The question is at which pressure the density of Ti2AlAuO6 (Pmm2) reaches 6.68 g/cm³, within 0.08 g/cm³. Calculations with PBEsol in GPAW 26.7.0 answer it. The set of accessible settings is limited to 0, 5, 10 and 15 GPa.

Run 1: 0 GPa. Result: 5.10 g/cm³.

Status: the value is too low. Known relation: pressure raises the density. Next setting: 5 GPa. Result: 6.17 g/cm³.

The last step went the right way but not far enough. The next run is at 15 GPa, further on. It gives 6.68 g/cm³.

The condition is fulfilled. No further runs are needed.